# Finding the biaxial strain in the (001) plane that gives ScInN2 (C2/m) the wanted strain normal to the plane

For ScInN2 (C2/m), we search for the biaxial strain in the (001) plane that gives a strain normal to the plane of -0.6 % within 0.1 %, calculating each setting with PET-MAD-S 1.6 in UPET 0.3.1. Keep in mind that calculations are available only at -2, -1, +1 and +2 %, so the answer has to be one of these settings.

The first run, at -1 %, gives 0.6 %. So far the result is too high. Recall that a crystal that is stretched in a plane usually gets thinner across it. Following that, we try +2 % next and obtain -1.1 %. The linear estimate through the last two runs is about +1.1 %. At +1 %, the nearest setting available, the result is -0.6 %. The result lies within the tolerance, and we are done.

For reference, here are all the runs in the order they were carried out.

| strain (%) | normal strain (%) |
|---|---|
| -1 | 0.6 |
| 2 | -1.1 |
| 1 | -0.6 |